### Locating a required minimum direct gap among crystals of space group P2_1

Exercise: which of 14 crystals of space group P2_1 has a minimum direct gap of 0.91 eV, within 0.10 eV? The minimum direct gap is calculated with PBEsol in VASP, one candidate at a time.

Start from mean nearest-neighbour distance, known for each candidate from earlier calculations.

```
candidate  mean nearest-neighbour distance (Å)
GeCN2O                                    1.51
AlGaIn2N4                                 1.96
Cd3Se3O10                                 1.80
Mg2SiGeN4                                 1.85
CaLiGeHO4                                 1.63
HfSnS4                                    2.49
SnCO4                                     1.59
Ru2SiGe                                   2.41
Zn2SiGeN4                                 1.84
Na2PHO4                                   1.59
SiGeAs2O                                  1.98
AlGaInN3                                  1.94
Si2PN3                                    1.65
CrWO6                                     1.71
```

Earlier results for crystals of space group P2_1 show that a larger mean nearest-neighbour distance mostly goes with a smaller minimum direct gap. This guides the choice.

The first candidate is CaLiGeHO4, with a minimum direct gap of 4.12 eV.

Too high, so the next pick has a larger mean nearest-neighbour distance: Ru2SiGe, 2.41 Å, giving 0.28 eV.

To bring the value up, we choose a smaller mean nearest-neighbour distance. SiGeAs2O has 1.98 Å and gives 0.92 eV.

The search ends here: this crystal is the one sought, after three runs.